### Which share of Sr replaced by Ca brings Sr2InPd2 (C2/c) to the target formation energy?

The aim is to find the share of Sr replaced by Ca at which Sr2InPd2 (C2/c) reaches a formation energy of −0.668 eV/atom, to within 0.003 eV/atom. We use SevenNet-0 calculations, run in SevenNet 0.13.0. The workflow supports runs at 0, 25, 50, 75 and 100 % and at no other settings.

Our first run is at 50 % and gives −0.689 eV/atom. This is below the target, and one point is not enough to show which way to move. A second run at 75 % gives −0.705 eV/atom. From a straight line through the two latest points, the target should lie near 17 %. At 25 %, the nearest available setting, we get −0.678 eV/atom. Following a straight line through the last two runs, the target falls at about 6 %. So the next run is at 0 %, the nearest available setting, giving −0.669 eV/atom. That is within the tolerance, so the search stops here.